Finding the right pressure for a chosen lattice parameter a in Fe (fcc)

For Fe (fcc), the aim is a lattice parameter a of 3.4531 Å, within 0.0040 Å. The question is what pressure gets there, and MACE-MPA-0 calculations in MACE 0.3.16 answer it. The calculations can only be run at a fixed set of settings: 0, 4, 8 and 12 GPa.

The search opens at 12 GPa, with a result of 3.3756 Å. The result so far is too low, and physics points the way: pressure usually shortens the lattice parameters. Moving accordingly to 8 GPa gives 3.3898 Å. The direction was right but the distance was not, so 4 GPa comes next, with a result of 3.4104 Å. The last step went the right way but not far enough, so the next run goes further, to 0 GPa. It gives 3.4533 Å. With that, the target of 3.4531 Å is met within the tolerance after four runs. Strictly, interpolation between the runs suggests 3.4531 Å is hit at about 0.02 GPa.